## Picking one of the crystals that contain tin by its elastic constant C13

I looked for a crystal among 13 crystals that contain tin whose elastic constant C13 is 42 GPa to within 3 GPa, computing one at a time with PET-OMAD-S in UPET.

The mean nearest-neighbour distance of every candidate is already known from previous calculations:

\begin{tabular}{lr}
\hline
candidate & mean nearest-neighbour distance (Å) \\
\hline
MoSnSe4 (I-4) & 2.40 \\
CdSnAs2 (I-42d) & 2.63 \\
CdSnN2 (R3m) & 2.09 \\
GeSn2Te2Se (P-3m1) & 2.97 \\
Au2SnBi (P-6m2) & 2.83 \\
KSn2AsBr2 (P-6m2) & 3.06 \\
Si6SnC (R3m) & 2.15 \\
MgSnB2O6 (R-3) & 1.52 \\
Sn5Te4Se (I4/mmm) & 3.07 \\
SnSiO4 (I4\_1/amd) & 1.71 \\
SrSnBi2 (I4/mmm) & 3.43 \\
TiGeSnC (P3m1) & 2.18 \\
GeSn2Se2S (P3m1) & 2.79 \\
\hline
\end{tabular}

The choice uses a trend from earlier results for crystals that contain tin: where the mean nearest-neighbour distance is larger, the elastic constant C13 is mostly lower.

Au2SnBi goes first and gives an elastic constant C13 of 69 GPa. Too high. A larger mean nearest-neighbour distance should help, so SrSnBi2 (3.43 Å) comes next and yields 38 GPa. As the value fell short of the target, Sn5Te4Se, whose mean nearest-neighbour distance is smaller at 3.07 Å, was calculated next and gave 8 GPa. Sn5Te4Se breaks the rule of thumb and moves away from the target. The mean nearest-neighbour distance isn't everything. As the value fell short of the target, GeSn2Te2Se, whose mean nearest-neighbour distance is smaller at 2.97 Å, was calculated next and gave 41 GPa. It matches 42 GPa, which ends the search after four runs.